Which of these 10 crystals that contain bismuth has a band gap of 2.59 eV, to within 0.10 eV? We find out by calculating candidates one after another with PBEsol in VASP. Structural relaxation was done separately and earlier, with PBE.

The table gives the mean atomic mass of each candidate, which is known in advance.

| candidate | structure | mean atomic mass (u) |
|---|---|---|
| Pd2GeBi | Cm | 124 |
| KBiO2 | R-3m | 70 |
| AlBiO4 | P3_121 | 50 |
| Al3BiO6 | R3 | 39 |
| Ga2BiSb | R3m | 118 |
| Ba2TaBiO6 | Fm-3m | 76 |
| NaBiO2 | P4mm | 66 |
| Ca2NbBiO6 | P4/mmm | 48 |
| AlGa3Bi2As2 | Pm | 100 |
| LiHf2BiO6 | P4/mmm | 67 |

Earlier work on crystals that contain bismuth gives a useful rule of thumb: higher mean atomic mass, mostly smaller band gap. That is what steers the next pick.

Starting with KBiO2, we get a band gap of 0.86 eV. We fell short, so the next pick has a lower mean atomic mass. That is Al3BiO6, with 39 u, giving 2.61 eV. This is the crystal we were looking for, so the search stops after two runs.